Task: among 13 crystals that contain magnesium, find one with a band gap of 1.197 eV, within 0.100 eV. The band gap is calculated one candidate at a time with PBEsol in VASP.

Below, the formation energy of each candidate, taken from earlier calculations.

| candidate | formation energy (eV/atom) |
|---|---|
| Mg4Bi2Se (P4/mmm) | -0.2277 |
| Sr4MgZr3O10 (I-4m2) | -2.9593 |
| MgCd4HgSe4S2 (Cm) | -0.6157 |
| MgZn3O4 (R-3m) | -1.7425 |
| LaMgInO4 (I4mm) | -2.4046 |
| Na4Mg2Se3S (Fmm2) | -1.0571 |
| MgBe5B4O12 (P2/m) | -2.4474 |
| CaYbMg4 (P-6m2) | -0.1026 |
| Mg2ZrTiO6 (I4mm) | -2.8476 |
| Mg3Zn2S5 (Immm) | -1.1015 |
| MgHfFe2Re2 (Pm) | -0.1108 |
| Mg2SnO4 (spinel) | -2.3516 |
| Mg4Zn3O7 (R3m) | -2.2070 |

In earlier results on crystals that contain magnesium, formation energies and band gaps mostly move in opposite directions: a higher formation energy, a smaller band gap. That guides the choice.

The first candidate is Mg2SnO4. Its band gap comes out as 1.982 eV. Above target, so MgZn3O4 is chosen for its higher formation energy of -1.7425 eV/atom. It yields 1.505 eV. A straight line through the last two results puts the target at a formation energy of about -1.3492 eV/atom. Closest among those left is Mg3Zn2S5 (-1.1015 eV/atom), which gives 1.253 eV. Done in three runs: this crystal is the one that was looked for.